For Mn3Al6CoCu2 (P4/mmm), the aim is a maximum atomic spin moment of 1.71 μB within 0.02 μB, reached by varying the pressure. The runs use PBEsol in SIESTA 5.4.2. Runs can be carried out at 0, 5, 10 and 20 GPa, and at no other setting.

The first run, at 0 GPa, gives 2.08 μB. The value from the first run, made at the end of the available range, is too high. The search accordingly moves to the settings that remain on one side, beginning with 5 GPa, which gives 1.95 μB. Following a straight line through the two latest results leads to about 14.2 GPa. The nearest setting, 10 GPa, produces 1.86 μB. A straight line through the last two runs reaches the target at about 18.3 GPa. The nearest available setting is 20 GPa, which gives 1.71 μB. With 1.71 μB at 20 GPa, the target of 1.71 μB is reached after four runs.